## Finding the biaxial strain in the (001) plane at which Rb2BrCl (P4/mmm) has the required minimum direct gap

Calculations with r2SCAN in Quantum ESPRESSO serve to determine the biaxial strain in the (001) plane at which Rb2BrCl (P4/mmm) reaches a minimum direct gap of 4.705 eV, within 0.008 eV. All calculations start from structures relaxed with PBE. Calculations can be carried out only at the following settings: -1.5, 0, +1.5 and +3 %.

A first run at 0 % yields 4.764 eV.

To find the direction, a second run is made at -1.5 %, because the first value is too high. The result is 4.810 eV.

Drawing a straight line through the last two results points to about +1.9 %. At +1.5 %, the nearest setting available, the result is 4.707 eV.

Here the result falls within the tolerance, which concludes the search.